The question for CdPb3Te3Se (Pmmm) is at which share of Pb replaced by Sn its mean nearest-neighbour distance reaches 3.050 Å, within 0.001 Å. We answer it with PBEsol calculations in GPAW 26.7.0. The choice is restricted to the settings we can actually run, which are 0, 16.7, 66.7, 83.3 and 100 %.

First up is 100 %, giving 3.011 Å.

The starting run used an end-of-range setting, and the result undershot. Only one side is left to try, so 83.3 % comes next, with a result of 3.014 Å.

That moved toward the target but fell short, so we push on to 66.7 % and get 3.017 Å.

Right direction, not enough distance. The next run is further on, at 16.7 %, and gives 3.050 Å.

That result is within the tolerance, which wraps up the search after four runs.